Finding a crystal with a chosen minimum optical phonon frequency among crystals that contain sodium

Out of 12 crystals that contain sodium, the goal is one with a minimum optical phonon frequency of 126.55 cm⁻¹, within 4.00 cm⁻¹. Candidates are calculated one after another with r2SCAN in GPAW.

From earlier calculations we already know the volume per atom of each candidate:

```
candidate	structure	volume per atom (Å³)
NaAlH4	I4_1/a	11.11
Na3P	P6_3/mmc	23.18
NaSr2SiI	P4mm	43.47
NaLi2As	Heusler	16.48
NaAg2	cubic Laves	20.74
Na2Mg3P2S	P4/mmm	18.99
NaCu2	cubic Laves	15.33
CsNa2Bi	Heusler	34.58
NaYAsBr	P4/mmm	25.18
NaPb3	Cu3Au type	29.17
Na2CdSnSe3S	Cm	29.51
NaCrSe2	R-3m	20.72
```

Among crystals that contain sodium, a larger volume per atom has mostly gone together with a lower minimum optical phonon frequency in earlier results, and we can use that to pick candidates.

The calculation for NaYAsBr, the first candidate, gives 70.74 cm⁻¹.

Too low. A smaller volume per atom should help, so NaAlH4 is next, with a volume per atom of 11.11 Å³, and it gives 130.51 cm⁻¹.

So this crystal is the one, found after two runs.